Finding the strain along [0001] under uniaxial stress for a set density in MnCoO3 (R-3)

Runs with PBEsol in VASP 6.6.1 determine the strain along [0001] under uniaxial stress at which MnCoO3 (R-3) has a density of 5.919 g/cm³, within 0.006 g/cm³. Runs are possible at -3, -1.5, 0, +1.5 and +3 % only.

Starting at 0 %, the calculation gives 5.889 g/cm³.
The current value is too low. It is known that stretching a crystal usually lowers its density. This points the search to -1.5 %, and the run there gives 5.921 g/cm³.
This meets the target of 5.919 g/cm³ within the tolerance, so no further run follows.